Here we search among 12 crystals that contain magnesium for a formation energy of −1.76 eV/atom. A result within 0.08 eV/atom counts as a match. We calculate the candidates one after another with PBE in CP2K.

Here are the candidates together with their mean nearest-neighbour distances, taken from earlier calculations.

```
candidate  structure  mean nearest-neighbour distance (Å)
Mg3Te2S        I-4m2                                2.684
MgSn2PbO6     P4/mmm                                2.205
MgO2        fluorite                                2.168
MgCuO2          R-3m                                2.137
MgCdO2        P4/mmm                                2.302
MgCo2O4       spinel                                1.944
MgZn5O6           C2                                2.005
MgMoPb2O6       C2/m                                2.095
Mg4ZrHfO8       C2/m                                2.062
BaMgF4        P4/mmm                                2.390
Mg2TeS          R-3m                                2.791
MgAlCuAs2       Pmmm                                2.584
```

Earlier calculations on crystals that contain magnesium show a trend that guides our choice: crystals of this kind with a larger mean nearest-neighbour distance mostly have a higher formation energy. First we take Mg4ZrHfO8, for which the formation energy is −2.93 eV/atom. Too low. So the next pick has a larger mean nearest-neighbour distance. MgCdO2, with 2.302 Å, gives −1.63 eV/atom. A linear estimate from the last two results suggests a mean nearest-neighbour distance of about 2.278 Å. Among the crystals still left, MgSn2PbO6 is nearest, at 2.205 Å. Its result is −1.26 eV/atom. With MgSn2PbO6, the value went the wrong way, even though the rule of thumb suggested otherwise. This shows that the mean nearest-neighbour distance alone does not decide the result. The search goes on. To bring the value down, a crystal with a smaller mean nearest-neighbour distance is needed. MgMoPb2O6, with a mean nearest-neighbour distance of 2.095 Å, gives −1.80 eV/atom. Because this result is within the tolerance, this crystal is the one we were looking for.